The task is to find which of 13 crystals of two elements has a minimum direct gap of 1.32 eV, within 0.20 eV. The minimum direct gap is calculated for one candidate at a time, with PBE+SOC in Elk. The geometries were not relaxed in these runs. They had been relaxed with PBEsol before. The mean atomic mass needs no calculation here. The known values are listed below.

| candidate | structure | mean atomic mass (u) |
|---|---|---|
| SrS | rock salt | 59.84 |
| BeSe | zinc blende | 43.99 |
| CaCl2 | fluorite | 36.99 |
| RbH | rock salt | 43.24 |
| ZnSe | zinc blende | 72.18 |
| SrO | rock salt | 51.81 |
| PbF2 | fluorite | 81.73 |
| InP | zinc blende | 72.90 |
| SnS | rock salt | 75.38 |
| SrSe | rock salt | 83.30 |
| RbCl | rock salt | 60.46 |
| KCl | rock salt | 37.27 |
| CuCl | rock salt | 49.50 |

Earlier results for crystals of two elements show a trend. Those with a higher mean atomic mass mostly have a smaller minimum direct gap. This guides the choice. The rule applies only to crystals of two elements.

1. The opening candidate is SnS, with a result of 0.17 eV.
2. The result is below the target. So a crystal with a lower mean atomic mass comes next: RbCl, at 60.46 u. It yields 5.01 eV.
3. Linear estimate: the target lies at a mean atomic mass of about 71.83 u. Among those left, ZnSe is closest, with 72.18 u. It gives 1.22 eV.

That is the crystal looked for. No further candidates are needed.